**Finding the biaxial strain in the (0001) plane at which AlGa3O6 (R3) has the wanted density**

At which biaxial strain in the (0001) plane does AlGa3O6 (R3) reach a density of 5.84 g/cm³, within 0.02 g/cm³? We settle this with PBE calculations done in VASP. We can run the calculation at -3, -1.5, 0, +1.5 and +3 %, but not at settings between these values.

Our first calculation was done at 0 %. It gives 5.66 g/cm³.

Our current value was too low. Physics helps here: stretching a crystal usually lowers its density. That fixes the side of the next setting, -3 %, and the run there gave 5.89 g/cm³.

Since the results at -3 % and 0 % bracket the target, we chose -1.5 %, which lies between them, and obtained 5.77 g/cm³.

No available setting meets the tolerance. The neighbours -3 % and -1.5 % bracket the target of 5.84 g/cm³, yet both miss it. Of the two, -3 % comes closest with 5.89 g/cm³, and interpolating linearly between them puts the target near -2.4 %.